At which biaxial strain in the (001) plane does TiTaAl6 (Cmmm) have a mean nearest-neighbour distance of 2.655 Å? A deviation of up to 0.004 Å is accepted. The search uses PET-MAD-S 1.6 calculations run in UPET 0.3.1. No runs can be made at settings other than -3, -2, -1 and 0 %.

The first run is made at -3 %. It gives 2.626 Å. Status: the value is too low. Known relation: stretching a crystal usually moves its atoms apart. Next setting: -2 %. Result: 2.653 Å. The condition is fulfilled. No further runs are needed.